**Locating the biaxial strain in the (001) plane at which HfGeO4 (Cmmm) attains a prescribed mean nearest-neighbour distance**

This section follows a search for the biaxial strain in the (001) plane that gives HfGeO4 (Cmmm) a mean nearest-neighbour distance of 1.8977 Å, within 0.0030 Å, the mean nearest-neighbour distance being calculated with LDA in GPAW. The search is confined to the settings -3, -1.5, 0, +1.5 and +3 %, since these are the only ones at which a run can be made.

The first run, at 0 %, gives 1.9245 Å. It is known that stretching a crystal usually moves its atoms apart. With the current value too high, this fixes the side on which the search must continue, and the run with -3 % returned 1.8974 Å.

The value is within the tolerance, so the search stops at this point. Interpolating between the runs, one would reach exactly 1.8977 Å at about -2.97 %.